The aim is to find the pressure at which LaHfNO2 (Pmma) has a lattice parameter b of 3.877 Å, within 0.004 Å. Method: PBEsol in VASP. The search is limited to 0, 3, 6, 9 and 12 GPa, as runs at other settings are not possible.

Starting at 0 GPa gives 3.946 Å. The current value is too high. It is known that pressure usually shortens the lattice parameters. This points to 3 GPa, and the run there gives 3.926 Å. A straight line through the two latest runs points to about 10.4 GPa. The run at 9 GPa, closest to it, gives 3.888 Å. The last two results, joined by a straight line, hit the target at about 10.7 GPa. A run at 12 GPa, the nearest setting, gives 3.870 Å. The search ends without a match. The target of 3.877 Å falls between the results for 9 GPa and 12 GPa, which are adjacent settings, and both miss the tolerance. 12 GPa comes closest at 3.870 Å. Linear interpolation puts the target near 10.8 GPa.